### Candidate point defects in crystals that contain tungsten for a prescribed defect formation energy

Which of 15 point defects in crystals that contain tungsten has a defect formation energy of 2.95 eV, within 0.20 eV? Calculations with r2SCAN in VASP are run for one candidate at a time.

The maximum shift of a host atom of every candidate is known from earlier calculations. The following table collects these values.

```
candidate  crystal structure                                                             defect  max. shift of a host atom (Å)
TaW6Mo                  R-3m    Mo-on-W antisite (next to 3 Mo, 1 Ta and 4 W), cell of 32 atoms                           0.01
WMo3N4                 P-6m2                                   N interstitial, cell of 33 atoms                           0.49
WMoSi2Ge2               P4mm   Ge-on-Si antisite (next to 5 Ge, 4 Mo and 1 W), cell of 24 atoms                           0.02
TaWMo2Si8               Pmmm  Ta-on-Si antisite (next to 4 Mo, 5 Si and 1 Ta), cell of 24 atoms                           0.05
NbWMoSi6                Fmm2                                   B interstitial, cell of 28 atoms                           0.25
W3MoSi8                 Cmmm                   Mo-on-W antisite (site 1 of 2), cell of 36 atoms                           0.00
WMo2Si6                 C222                                 W-on-Mo antisite, cell of 36 atoms                           0.01
W2Si3Ge                 P2/m   Ge-on-Si antisite (next to 1 Ge, 4 Si and 5 W), cell of 24 atoms                           0.03
TaWMoSi6                  Cm   W-on-Si antisite (next to 2 Mo, 5 Si and 3 Ta), cell of 27 atoms                           0.05
W2C                    P-31m                          C vacancy (site 1 of 2), cell of 26 atoms                           0.05
Al10WMo                 P312                         Al vacancy (site 5 of 5), cell of 35 atoms                           0.14
Ba2ZnWO6               Fm-3m                                Zn-on-Ba antisite, cell of 30 atoms                           0.65
IrWO5                   Amm2                                 Ir-on-W antisite, cell of 28 atoms                           0.52
TiAl6W                  C2/m    W-on-Al antisite (next to 8 Al, 1 Ti and 3 W), cell of 24 atoms                           0.07
ZrWC                    P3m1                                        W vacancy, cell of 26 atoms                           0.08
```

Earlier results for point defects in crystals that contain tungsten show that a larger maximum shift of a host atom mostly goes with a higher defect formation energy. This trend guides the choice of candidates.

The calculation begins with the C vacancy in W2C and yields 0.38 eV.

The value falls short of the target, so the search moves to a larger maximum shift of a host atom. The next candidate, the B interstitial in NbWMoSi6, has 0.25 Å. It yields 0.89 eV.

This result is too low. A crystal with a larger maximum shift of a host atom is taken next. This is the N interstitial in WMo3N4, with a maximum shift of a host atom of 0.49 Å, and it gives 2.88 eV.

This crystal meets the target of 2.95 eV within the tolerance. Three runs were needed in total.